**Tuning the minimum direct gap of SiC (wurtzite) by varying the pressure**

Runs with PBEsol in Quantum ESPRESSO were used to locate the pressure at which the minimum direct gap of SiC (wurtzite) equals 3.975 eV to within 0.006 eV. Runs are restricted to the following settings: 0, 5, 10 and 15 GPa.

I started at 0 GPa, which gives 3.859 eV. The first result, taken at the outermost setting, was under the target. The search can only move one way from there, so 10 GPa followed, giving 3.938 eV. The straight line through the two most recent points crosses the target at about 14.7 GPa. Running at 15 GPa, the nearest option, gives 3.973 eV. The value is acceptably close to 3.975 eV, so no further runs are needed.